Selecting a crystal from crystals that contain carbon by its minimum direct gap

Among 10 crystals that contain carbon, I look for one whose minimum direct gap is 4.4 eV within 0.3 eV. Each candidate gets its own RPBE calculation in SIESTA.

The mean atomic mass of all candidates is known beforehand. It is given in the following table.

| candidate | structure | mean atomic mass (u) |
|---|---|---|
| Li2CO3 | C2/m | 12.31 |
| SiC | P6_3mc | 20.05 |
| SiCO4 | Cc | 17.35 |
| HgSiCS | P3m1 | 68.19 |
| NbGaC2 | P6_3mc | 46.66 |
| ZrC | zinc blende | 51.62 |
| HfC | zinc blende | 95.25 |
| SnC | P6_3mc | 65.36 |
| SiC | wurtzite | 20.05 |
| CO2 | I-42d | 14.67 |

The choice follows what earlier results show for crystals that contain carbon, namely that the minimum direct gap tends to fall as the mean atomic mass rises.

For ZrC, the first candidate, the minimum direct gap comes out as 0.6 eV.

Too low, so I move to a lower mean atomic mass and pick Li2CO3 (12.31 u). The result is 4.6 eV.

This is the crystal I was looking for, so the search ends here.